Among 9 crystals that contain zirconium, we look for one with a maximum zone-centre phonon frequency without LO shift within 20.0 cm⁻¹ of 761.6 cm⁻¹. Calculations with PBEsol in the unnamed code are run for one candidate at a time.

The mean nearest-neighbour distance of the candidates, from earlier calculations, is as follows.

```
candidate,mean nearest-neighbour distance (Å)
Sr2ZrPbO6 (Fm-3m),2.2378
ZrO2 (P4_2/mnm),2.0974
ZrAg5 (P4/mmm),2.8614
ScZrN2 (R-3m),2.2533
ZrTiTaSi6 (P2),2.5803
BaZrN2 (P4/nmm),2.2194
ZrCoBC (P4/nmm),1.8324
ZrTiIrMo (F-43m),2.7546
ZrB (rock salt),2.4311
```

In crystals that contain zirconium, as earlier results show, the maximum zone-centre phonon frequency without LO shift is mostly lower where the mean nearest-neighbour distance is larger. This points to which candidate to take.

The search starts with ZrCoBC, which gives 1006.7 cm⁻¹. To bring the value down, we pick a crystal whose mean nearest-neighbour distance is larger: ZrO2, at 2.0974 Å. The result is 767.7 cm⁻¹. This crystal meets the target of 761.6 cm⁻¹ within the tolerance, so it is the one we wanted.